**Finding the pressure that gives Ca (fcc) a chosen density**

Using LDA in CP2K, we look for the pressure at which Ca (fcc) has a density of 1.829 g/cm³, give or take 0.020 g/cm³. Calculations are available only at the following settings: 0, 1.5, 3 and 6 GPa.

The search begins with a run at 0 GPa, which gives 1.660 g/cm³. The current value is too low. Since pressure raises the density, the next setting has to lie on the side that corrects this, which is 1.5 GPa. It gives 1.785 g/cm³. We moved in the right direction but are not there yet. Going further, to 3 GPa, gives 1.896 g/cm³. Since 1.5 GPa and 3 GPa are neighbours and their results enclose 1.829 g/cm³ without either being within the tolerance, no available setting satisfies the criterion. The closest result, 1.785 g/cm³, comes from 1.5 GPa. A straight line drawn between the two results meets the target at about 2.1 GPa.